We search 9 crystals that contain aluminium for one with an estimated Vickers hardness of 10.40 GPa within 0.20 GPa, calculating estimated Vickers hardness with r2SCAN in VASP for one candidate at a time. The formation energy of the candidates, known from previous calculations, is listed below.

```json
[
  {"candidate": "GaAlAs2", "structure": "P3m1", "formation energy (eV/atom)": -0.533},
  {"candidate": "Al4Sb3P", "structure": "P-43m", "formation energy (eV/atom)": -0.326},
  {"candidate": "Al3GaSbAs3", "structure": "Pm", "formation energy (eV/atom)": -0.477},
  {"candidate": "Al4GaAs3P2", "structure": "I-4m2", "formation energy (eV/atom)": -0.624},
  {"candidate": "Al2PN", "structure": "P3m1", "formation energy (eV/atom)": -0.844},
  {"candidate": "Al2BAsP2", "structure": "I-4m2", "formation energy (eV/atom)": -0.351},
  {"candidate": "AlInP2", "structure": "P3m1", "formation energy (eV/atom)": -0.521},
  {"candidate": "GaAlSb2", "structure": "P3m1", "formation energy (eV/atom)": -0.230},
  {"candidate": "Al4SbAs3", "structure": "P-43m", "formation energy (eV/atom)": -0.506}
]
```

Candidates are ordered using a trend found earlier for crystals that contain aluminium, in which a higher formation energy mostly goes with a lower estimated Vickers hardness. The first candidate, GaAlAs2, gives an estimated Vickers hardness of 6.87 GPa. The value falls short of the target. Al2PN, whose formation energy is lower at −0.844 eV/atom, is calculated next. It gives 10.32 GPa. This is the crystal that was sought, and the search ends.